Goal: among 11 films that contain phosphorus, find one with an ionisation energy of 5.770 eV, within 0.100 eV. Ionisation energy is calculated one candidate at a time with PBEsol in GPAW.

For each candidate, mean nearest-neighbour distance is already known from earlier calculations:

| candidate | crystal structure | film | mean nearest-neighbour distance (Å) |
|---|---|---|---|
| AlBP2(11-20) | R3m | 5.3 Å | 2.0078 |
| Hg2PBr(11-20) | R3m | 4.3 Å | 2.4803 |
| Al6SbAs2P3(100) | C2 | 12.0 Å | 2.3989 |
| MgGeAsP(11-20) | R3m | 8.0 Å | 2.3870 |
| CsTlP2S6(100) | Imm2 | 10.6 Å | 2.2859 |
| Al2InP3(010) | Imm2 | 5.9 Å | 2.3794 |
| BaZn2AsP(101) | – | 8 Å, P at the surface | 2.5730 |
| Na3P(10-10) | P6_3/mmc | 4.3 Å | 2.6448 |
| Nb2AsP(010) | Imm2 | 3.4 Å | 2.4293 |
| Ba2PCl(11-20) | R-3m | 4.6 Å | 2.9600 |
| Li4PCl(11-20) | R-3m | 10.5 Å | 2.3996 |

The choice follows a trend seen before in films that contain phosphorus. A larger mean nearest-neighbour distance there mostly means a lower ionisation energy.

1. Starting point BaZn2AsP(101), result 4.479 eV.
2. The result is below target, so CsTlP2S6(100), with a smaller mean nearest-neighbour distance of 2.2859 Å, is next. It gives 5.735 eV.

The result is close enough to 5.770 eV, so this crystal is the one. Search finished.